## Screening crystals that contain gallium by elastic constant C44

Which of 14 crystals that contain gallium has an elastic constant C44 of 77 GPa, within 3 GPa? The elastic constant C44 is calculated with SevenNet-0+D3(BJ) in SevenNet, one candidate at a time. Previous calculations supply the formation energy for all candidates. They are collected in the following table.

| candidate | formation energy (eV/atom) |
|---|---|
| GaIn3Se3S (P3m1) | -0.529 |
| GaAlN2 (P3m1) | -1.083 |
| AlGa3In2P6 (P3m1) | -0.328 |
| Al2GaIn4P7 (R3m) | -0.295 |
| Y2GaInO6 (P-6m2) | -2.739 |
| Al2GaInSe6 (R3) | -0.600 |
| AlGa2InO6 (P-3m1) | -2.090 |
| AlGa4N5 (R3m) | -0.798 |
| Ga3InS4 (P3m1) | -0.675 |
| ScGa6InN8 (R-3m) | -0.404 |
| YScGaN3 (P3m1) | -1.334 |
| GaInS2 (P-6m2) | -0.641 |
| Ga4TeSe3 (P3m1) | -0.497 |
| AlGaBi2O6 (P-6m2) | -1.803 |

Earlier results hold a useful trend for crystals that contain gallium. Their elastic constants C44 mostly fall as their formation energies rise, so a higher formation energy points to a lower elastic constant C44, and this guides the choice.

1. We start with GaInS2 and obtain 10 GPa.
2. The value falls short of the target. A crystal with a lower formation energy is next, AlGaBi2O6 with -1.803 eV/atom, and it gives 92 GPa.
3. A straight line through the last two points reaches the target at a formation energy near -1.590 eV/atom. Closest among the rest is YScGaN3, with -1.334 eV/atom, giving 92 GPa.
4. Too high, so we move to a higher formation energy. For GaAlN2, with -1.083 eV/atom, the result is 92 GPa.
5. Above the target: the next choice is AlGa4N5, with a higher formation energy of -0.798 eV/atom, giving 78 GPa.

The match is within the tolerance, so the search over crystals is complete.